# Finding a set maximum lasting d-shell moment among crystals that contain vanadium

Among 11 crystals that contain vanadium, which one has a maximum lasting d-shell moment of 0.221 μB, within 0.009 μB? PBEsol+DMFT calculations in w2dynamics 1.1.5 on the bands of Quantum ESPRESSO 7.5 are run for one candidate at a time. The crystal structures come from an earlier relaxation with r2SCAN. The calculations assume a paramagnet at 600 K. Earlier calculations give the maximum instantaneous d-shell moment of each candidate:

```
candidate        max. instantaneous moment of a d shell (μB)
VSb3N5 (Cm)                                              1.6
VB2 (P6/mmm)                                             1.8
V8N (P4_2/mnm)                                           1.9
V2W3C5 (P-6m2)                                           1.7
V2GeC (C2/m)                                             1.8
V4N5 (I4/m)                                              1.7
VW2 (I4/mmm)                                             1.8
TiTaVN3 (P-6)                                            1.7
VWO4 (Pmn2_1)                                            2.2
VRe (CsCl type)                                          1.8
VS (WC type)                                             1.9
```

Among crystals that contain vanadium, those with a larger maximum instantaneous d-shell moment mostly have a larger maximum lasting d-shell moment. The search uses this. The first candidate is VSb3N5. Its maximum lasting d-shell moment is 0.044 μB. Too low. Next is a crystal with a larger maximum instantaneous d-shell moment, V2W3C5 at 1.7 μB. Result: 0.227 μB. That matches 0.221 μB. Search done after two runs.